The task: find the biaxial strain in the (100) plane that gives LaClO (P4/nmm) a minimum optical phonon frequency of 85.21 cm⁻¹, within 1.00 cm⁻¹. We use PBE in VASP. Only the settings 0, +1.5, +3 and +4.5 % are available for a run, and the search stays within them.

Starting at 0 %, we find 100.57 cm⁻¹. The search starts at the end of the available range, but the value there is too high. As a result, every remaining candidate lies on one side, and +3 % comes next. It yields 85.67 cm⁻¹. This meets the target of 85.21 cm⁻¹ within the tolerance, after two runs in total.